Which of 9 crystals that contain mercury has a bulk modulus of 52 GPa, within 1 GPa? To answer this, candidates are calculated one after another using PBEsol in the unnamed code.

Earlier calculations give the following values of formation energy for the candidates.

\begin{tabular}{lrr}
\hline
candidate & structure & formation energy (eV/atom) \\
\hline
Hg2SeS & I-42d & -0.2030 \\
ZnCd3HgSe5 & Cm & -0.5072 \\
Ca2MgHg3O6 & C2/m & -1.7247 \\
Hg5Te2Se2S & R3m & -0.1575 \\
ZnHg3Se4 & Cm & -0.3017 \\
ZnCdHgSe3 & Imm2 & -0.4660 \\
Hg4Te3S & Pmm2 & -0.1432 \\
Hg6Se5S & P3m1 & -0.1980 \\
HgPbSeS & P4/mmm & -0.2607 \\
\hline
\end{tabular}

Among crystals that contain mercury, a higher formation energy has mostly gone with a lower bulk modulus in earlier results. This trend is used to choose which candidate to try.

1. Hg4Te3S is taken first, and its bulk modulus is 45 GPa.
2. The value falls short of the target, so the next candidate should have a lower formation energy. ZnCdHgSe3, at -0.4660 eV/atom, gives 56 GPa.
3. Linear estimate from the last two results: formation energy about -0.3486 eV/atom. Closest remaining candidate: ZnHg3Se4, at -0.3017 eV/atom. Result: 52 GPa.

This is the crystal that was sought, and the search ends here.